The aim was to find the strain along [001] under uniaxial stress at which the Poisson's ratio of CaS (rock salt) reached 0.2205, within 0.0008. This was done with PBEsol calculations in Quantum ESPRESSO 7.5. Runs could be performed only at -1.2, 0, +1.2 and +2.4 %.

The search began at 0 %, which gave 0.2222. The value was too high. Since one run alone did not show which way to go, a second run followed at -1.2 %, giving 0.2259.

That step moved away from the target, and a run on the other side, at +1.2 %, gave 0.2183. No setting met the tolerance. The neighbouring settings 0 % and +1.2 % bracketed the target of 0.2205, and the nearer result came from 0 %, at 0.2222. Linear interpolation between them placed the target at about +0.5 %.